We search 11 crystals of space group C2/m for a minimum direct gap of 3.54 eV, within 0.20 eV, running PBE0@PBE in GPAW for one candidate at a time. Structural relaxation was done beforehand, with PBEsol. The table below gives the known mean atomic mass of every candidate.

```
candidate   mean atomic mass (u)
Zn2As2O7                    35.7
Zn2Sn3O8                    47.3
Hf3GeO8                     61.3
TaAlO4                      45.3
LiNbO3                      29.6
NaTlSb2Te4                 122.7
NaTlSb2Se4                  98.3
AlInO3                      38.0
Mg2ZnO3                     27.0
NaTlSb2S4                   74.9
Ba2LaSbO6                   63.1
```

We choose candidates with one rule in mind: in earlier results for crystals of space group C2/m, those with a higher mean atomic mass mostly had a smaller minimum direct gap.

The calculation for TaAlO4, our first candidate, gives a minimum direct gap of 7.03 eV. The last value is too high. A higher mean atomic mass points to NaTlSb2S4, at 74.9 u, which gives 1.68 eV. A linear estimate based on the last two results gives a mean atomic mass of about 64.6 u. The closest remaining candidate, Ba2LaSbO6 with 63.1 u, gives 6.63 eV. The search ends here without a match. Going by the results so far and the rule that guided the search, the crystal we want should have a mean atomic mass between 63.1 u and 74.9 u, but none of the untried candidates falls in that range. The closest result came from NaTlSb2S4, at 1.68 eV.